Among 9 crystals of three elements, which one has an elastic constant C12 of 141 GPa to within 5 GPa? I find out by calculating candidates one by one with LDA, in CP2K. The mean nearest-neighbour distance of each candidate is known from earlier calculations and is listed below.

```
candidate          mean nearest-neighbour distance (Å)
Al2Ge2Se5 (P-3m1)                                 2.61
InBP2 (R3m)                                       2.11
ZrPCl (P3m1)                                      2.55
Al3SbAs2 (I-4m2)                                  2.49
MoSiGe (I4mm)                                     2.60
YInN2 (P4/mmm)                                    2.37
CrMoSe4 (P-6m2)                                   2.45
AlIn3N4 (Pm-3m)                                   2.26
ZrMoN2 (P-6m2)                                    2.17
```

The choice is guided by a trend seen earlier for crystals of three elements. Where the mean nearest-neighbour distance is larger, the elastic constant C12 is mostly lower.

I start with CrMoSe4 and obtain 48 GPa. That is too low, so I turn to a crystal with a smaller mean nearest-neighbour distance: ZrMoN2, whose mean nearest-neighbour distance is 2.17 Å. It gives 219 GPa. Drawing a straight line through the two latest results, I expect the target at a mean nearest-neighbour distance of roughly 2.30 Å. Among those left, AlIn3N4, at 2.26 Å, is nearest, and I obtain 142 GPa. So this is the crystal the search was meant to find.